# Finding the biaxial strain in the (001) plane that gives ZrTiCrN3 (Imm2) the density I want

Which biaxial strain in the (001) plane brings the density of ZrTiCrN3 (Imm2) to 6.18 g/cm³, within 0.01 g/cm³, can be answered with PBE calculations in Quantum ESPRESSO 7.5, and that is what was done here. The calculations can only be done at -0.5, 0, +0.5 and +1 %, not at values in between.

Starting at +0.5 %, the calculation yields 6.22 g/cm³.

At this point the result is too high. We know that stretching a crystal usually lowers its density, so the search moves to +1 %, and that run gives 6.18 g/cm³.

This is close enough to the target of 6.18 g/cm³, and the search ends after two runs.